The question was which of 8 films with (110) faces that contain sulfur had a minimum direct gap of 1.064 eV, within 0.060 eV. I calculated the minimum direct gap for one candidate at a time with LDA in VASP 6.6.1. I started from the mean nearest-neighbour distance values that earlier calculations had produced for the candidates:

```
candidate	crystal structure	film	mean nearest-neighbour distance (Å)
IrSbS(110)	Pmn2_1	12.1 Å	2.397
ZrSnS4(110)	Imma	7.6 Å	2.433
BaS(110)	rock salt	13.3 Å	3.041
Cd2SeS(110)	P4/mmm	5.5 Å	2.636
Mg3ZnS4(110)	P4/mmm	5.1 Å	2.462
Pb5SeS4(110)	I4/mmm	5.9 Å	2.695
SnSeS(110)	I4_1md	5.3 Å	2.508
Na2S(110)	antifluorite	20.3 Å	2.736
```

In earlier results for films with (110) faces that contain sulfur, the minimum direct gap was mostly larger when the mean nearest-neighbour distance was larger, which I used to pick the next candidate.

The search began with Na2S(110), for which I got 2.333 eV. Since the value was too high, I went for IrSbS(110), with a smaller mean nearest-neighbour distance of 2.397 Å. It came out at 0.328 eV. Joining the last two results with a straight line gave about 2.521 Å for the mean nearest-neighbour distance needed. I picked SnSeS(110) (2.508 Å), the nearest one left, and got 1.098 eV. Since that was close enough to 1.064 eV, this crystal was the one sought.